## Which of the crystals of space group R-3m that contain chlorine has the band gap we want

Which of these 9 crystals of space group R-3m that contain chlorine has a band gap of 2.94 eV, within 0.10 eV? We'll check them one by one, using PBE in Quantum ESPRESSO 7.5.

Earlier calculations gave the mean nearest-neighbour distance for every candidate. The table lists them.

| candidate | mean nearest-neighbour distance (Å) |
|---|---|
| K2BrCl | 3.244 |
| Sr2NCl | 2.757 |
| Na2HCl | 2.628 |
| KNaCl2 | 2.966 |
| Na2Ti3Cl8 | 2.581 |
| KLaCl4 | 2.928 |
| CsK3Cl4 | 3.239 |
| NaAgCl2 | 2.823 |
| NaTlCl2 | 2.988 |

Here is a useful trend. Among crystals of space group R-3m that contain chlorine, when the mean nearest-neighbour distance is larger, the band gap is mostly larger too. Earlier results show this. We follow it.

For Sr2NCl, the band gap is 1.96 eV. That's our starting point. Below target. Next is KLaCl4, whose mean nearest-neighbour distance is larger, at 2.928 Å. We get 4.15 eV. The straight line through the last two results hits the target near 2.834 Å in mean nearest-neighbour distance. Of the crystals left, NaAgCl2 is nearest, with 2.823 Å. It comes out at 2.48 eV. Here is where the search stands after three runs. Going by the results and the rule that guided us, the crystal we want should have a mean nearest-neighbour distance between 2.823 Å and 2.928 Å. No candidate left to try sits in that window. The closest result was for NaAgCl2, with 2.48 eV.